**Matching a target formation energy within a set of crystals that contain lanthanum**

This search asks which of 12 crystals that contain lanthanum reaches a formation energy of -0.790 eV/atom, with a tolerance of 0.100 eV/atom. The calculations use r2SCAN in GPAW 26.7.0 and treat the candidates one by one. We already know the mean atomic mass for all candidates, and it is listed below.

| candidate | structure | mean atomic mass (u) |
|---|---|---|
| BaLaAuSi3 | Amm2 | 92.91 |
| La3AlO6 | Cmc2_1 | 53.97 |
| LaTiTeO2 | P4/mmm | 69.28 |
| LaCrTeO6 | P-31c | 46.06 |
| LaAgO3 | R-3c | 58.96 |
| LaGaBi2Br3 | P4/mmm | 123.76 |
| LaTiSeO2 | P4/mmm | 59.55 |
| LaHg | CsCl type | 169.75 |
| LaTa2AlS8 | C2 | 65.36 |
| LaTiSO2 | P4/mmm | 50.17 |
| LaTlS2 | R-3m | 101.85 |
| La2LuAlO6 | P4/mmm | 57.58 |

Earlier results for crystals that contain lanthanum show that those with a higher mean atomic mass mostly have a higher formation energy as well, and we can use this to guide our choice.

Our first choice is LaTiSeO2. Its formation energy turns out to be -2.530 eV/atom. That falls short of the target, so we move to a higher mean atomic mass and calculate LaGaBi2Br3 (123.76 u). The result is -0.755 eV/atom. So this is the crystal we were looking for, with a result close enough to -0.790 eV/atom. The search took two runs.